Using PBE in VASP, I searched for the biaxial strain in its plane at which the calculated minimum direct gap of InSe (single layer) equals 1.144 eV to within 0.030 eV. Calculations can be carried out only at the following settings: -2, -1, 0, +1 and +2 %.

I began at -2 % and obtained 1.808 eV. Starting from an extreme setting gave a value that was too high. With every remaining setting on one side, -1 % was tried next, and the result was 1.633 eV. A straight line through the last two runs reaches the target at about +1.8 %. The nearest available setting is +2 %, which gave 1.149 eV. With this value inside the tolerance, I stopped the search after three runs in total.